# Matching a required band gap within crystals of space group C2

Goal: among 9 crystals of space group C2, find one with a band gap of 3.55 eV within 0.20 eV. The band gap is computed with PBE in GPAW for one candidate after another. The geometries come from an earlier relaxation with PBEsol.

Known values of the mean atomic mass for all candidates:

| candidate | mean atomic mass (u) |
|---|---|
| HfSi3O8 | 32.6 |
| HfCoNiSi2 | 70.5 |
| KInP2Te7 | 100.8 |
| NaLiTa2Ge2O10 | 43.6 |
| TaSi5Ge6 | 63.1 |
| TiSi3O8 | 21.7 |
| Zr2SiGeO8 | 34.3 |
| TiNbSi3Ge | 49.6 |
| ZrSi3O8 | 25.3 |

Earlier results for crystals of space group C2 show that those with a higher mean atomic mass mostly have a smaller band gap. This relation guides the choice among the candidates.

First run: HfCoNiSi2, giving 0.00 eV. That is too low, so the next candidate should have a lower mean atomic mass. I chose Zr2SiGeO8, whose mean atomic mass is 34.3 u. It gives 4.72 eV. A straight line through the last two points gives a target mean atomic mass of roughly 43.3 u. Among those left, NaLiTa2Ge2O10 is closest at 43.6 u, and its result is 3.45 eV. NaLiTa2Ge2O10 meets the target with 3.45 eV, after three runs.